Among 11 crystals with the Heusler structure that contain molybdenum, one with a Drude plasma energy of 4.59 eV, within 0.20 eV, is sought. Candidates are calculated one at a time with r2SCAN in the unnamed plane-wave code.

Earlier calculations supply the volume per atom of the candidates, which the table below collects.

| candidate | volume per atom (Å³) |
|---|---|
| NbWMo2 | 16.2 |
| TaNbMo2 | 16.7 |
| RuWMo2 | 15.3 |
| Ti2AlMo | 15.9 |
| TiTaMo2 | 16.2 |
| Ti2CuMo | 14.9 |
| Ti2RuMo | 15.0 |
| AlRu2Mo | 14.0 |
| TaW2Mo | 16.2 |
| ZrNbMo2 | 17.5 |
| Ta2WMo | 16.7 |

In crystals with the Heusler structure that contain molybdenum, as earlier results show, the Drude plasma energy mostly rises with the volume per atom, being higher where the volume per atom is larger, and the choice follows this.

For RuWMo2, the first candidate, the Drude plasma energy comes out as 7.51 eV. Since the result lies above the target, the next candidate should have a smaller volume per atom. The choice is AlRu2Mo (14.0 Å³), giving 3.88 eV. Since the result is too low, Ti2CuMo is taken next, with its larger volume per atom of 14.9 Å³. It gives 4.61 eV. This is the crystal in question, and no further candidates need be examined.